At which strain along [001] under uniaxial stress does Tl2CdGeTe4 (I-42m) attain a volume per atom of 30.197 Å³, within 0.020 Å³? The question was addressed by a series of PBEsol calculations in VASP. The runs are restricted to the settings -2, -1, 0, +1 and +2 %.

The first setting tested was 0 %, giving 30.424 Å³. It is known that stretching a crystal usually gives it more volume. Because the current value is too high, −1 % was chosen next, and it yielded 30.311 Å³. A straight line through the last two runs reaches the target at about −2.0 %. The nearest available setting, −2 %, gave 30.205 Å³. With this result inside the tolerance, the search was concluded after three runs.

A complete list of the runs, in the order in which they were performed, is given in the table below.

| strain (%) | volume per atom (Å³) |
|---|---|
| 0 | 30.424 |
| −1 | 30.311 |
| −2 | 30.205 |